The aim was to find the biaxial strain in the (0001) plane at which the mean nearest-neighbour distance of InN (wurtzite) reached 2.200 Å, within 0.001 Å. This was determined by calculations with PBE in Quantum ESPRESSO. The calculations were restricted to 0, +1, +2 and +3 %, and no other settings were available.

A first calculation was carried out at 0 % and gave 2.180 Å.

The current value was too low, and because stretching a crystal usually moves its atoms apart, the search turned to the side this implied. At +1 % the result was 2.191 Å.

A linear estimate put the target at approximately +1.8 %. The closest setting that could be used was +2 %, where the result was 2.197 Å.

Although the previous step moved towards the target, it fell short, and a run at +3 % followed. The result was 2.200 Å.

This value satisfied the tolerance set for the target, and the search finished after four runs in total.